A formation energy of -1.37 eV/atom, within 0.10 eV/atom, was sought among 16 crystals that contain tantalum by calculating one candidate at a time with PBE in the unnamed code. Values of the mean nearest-neighbour distance, obtained in earlier calculations, are available for all candidates and are listed below.

```
candidate          mean nearest-neighbour distance (Å)
LaScTa2Se8 (Cm)                                   2.54
LaTa2AgO7 (I-4m2)                                 2.05
HfTiTaNbO8 (P-1)                                  2.02
Hf9Ta3In10 (C2/m)                                 2.96
Ta2NbAsO10 (Pm)                                   1.85
TaVO5 (C2/m)                                      1.81
KSc2TaO6 (P4mm)                                   2.08
Ta2VMoO8 (Cm)                                     1.93
Ta5W2C7 (R-3m)                                    2.21
Ta6Si2B (P-62m)                                   2.56
Ta2C (P-31m)                                      2.19
TaSbO4 (Pnna)                                     1.97
TiTaN2 (R-3m)                                     2.16
HfTaN (P4/nmm)                                    2.22
LaTa2CuO7 (I-4m2)                                 2.03
ScTaCo2 (P4/mmm)                                  2.66
```

In the search, use was made of the tendency, seen in earlier results for crystals that contain tantalum, of a larger mean nearest-neighbour distance to go mostly with a higher formation energy. For TaSbO4, the first candidate, the calculation gave -2.22 eV/atom. Too low a result led to the choice of a crystal with a larger mean nearest-neighbour distance, namely Ta5W2C7 (2.21 Å), which yielded -0.41 eV/atom. Drawing a straight line through the last two results gives a mean nearest-neighbour distance of about 2.08 Å. Calculation of KSc2TaO6, the nearest remaining candidate at 2.08 Å, yielded -2.85 eV/atom. By a linear estimate from the two latest results, the target corresponds to a mean nearest-neighbour distance of about 2.16 Å. The closest remaining candidate, TiTaN2 at 2.16 Å, yielded -1.31 eV/atom. The result matches the target of -1.37 eV/atom, and the search among the crystals was ended.